**Thickness of a film with (111) faces needed to reach a target surface energy for Mg3P2 (Pn-3m)**

For Mg3P2 (Pn-3m), runs with PBE in VASP 6.6.1 search for the thickness of a film with (111) faces that brings the surface energy to 0.391 J/m², within 0.004 J/m². Sampling is restricted to 3.5, 7, 10.4 and 13.9 Å, with nothing in between.

With 7 Å as the starting point, the value is 0.406 J/m². With the value above target and no direction yet known, a run at 3.5 Å follows and yields 0.531 J/m². The last step led away from the target. Reversing to 10.4 Å gives 0.393 J/m². After three runs, 10.4 Å gives 0.393 J/m², which meets the target of 0.391 J/m².